We seek the strain along [001] under uniaxial stress that brings the mean nearest-neighbour distance of MnCoPd3Pt3 (P-4m2) to 2.7168 Å. The tolerance is 0.0010 Å. Calculations use PET-OMat-S in UPET. Calculations are available only at -3.6, -2.4, -1.2 and 0 %.

The search begins at 0 %, with a result of 2.7413 Å. So far the value is too high. The next setting is −1.2 %, chosen because stretching a crystal usually moves its atoms apart. It gives 2.7348 Å. Drawing a straight line through the last two results points to about −4.5 %. At the nearest setting, −3.6 %, the result is 2.7173 Å. The target is reached within the tolerance. In total, three runs were made.